Our question: at what share of Ge replaced by Si does the density of Ge2N2O (Cmc2_1) reach 3.64 g/cm³, within 0.08 g/cm³? We answer it with PBE calculations in CP2K. Runs are possible at 0, 25, 50, 75 and 100 %, and at no other setting.

Our starting point is 25 %. There the value is 4.03 g/cm³. The value is above the target. With a single point we cannot yet see the direction. We try 50 %. The result is 3.64 g/cm³. That is within the tolerance, so the search ends.